A crystal with a target transverse speed of sound among crystals that contain magnesium

I wanted to find, among 13 crystals that contain magnesium, one with a transverse speed of sound of 2.339 km/s give or take 0.100 km/s. Each candidate was calculated in turn with LDA in VASP. Earlier calculations give the mean nearest-neighbour distance of each candidate, listed in the table below.

```
candidate              mean nearest-neighbour distance (Å)
Mg4CdO5 (Immm)                                       2.079
Mg2HgSeS2 (Cm)                                       2.457
Mg2CdHg2Te5 (I-4m2)                                  2.774
MgAg2 (Immm)                                         2.817
MgZn2CdO4 (Pmm2)                                     1.974
MgTiB4 (Pmmm)                                        1.949
Mg4ZnO5 (Immm)                                       2.079
MgZnGe2As4 (I-4)                                     2.448
Mg2Ge (antifluorite)                                 2.730
Mg3TeS2 (P3m1)                                       2.476
MgAg (CsCl type)                                     2.805
Mg2CdHg2Se5 (I-4m2)                                  2.583
MgPtSb (half-Heusler)                                2.700
```

For crystals that contain magnesium, earlier results show that those with a larger mean nearest-neighbour distance mostly have a lower transverse speed of sound, so I used that to guide the choice.

The first candidate is Mg2CdHg2Se5, and its transverse speed of sound comes out as 1.605 km/s. The value is too low, so MgZnGe2As4 is tried next for its smaller mean nearest-neighbour distance of 2.448 Å. It gives 2.583 km/s. A linear estimate from the last two results gives a mean nearest-neighbour distance of roughly 2.482 Å, so I went with Mg3TeS2 (2.476 Å), the closest left, and got 2.321 km/s. So this crystal is the answer, after three runs.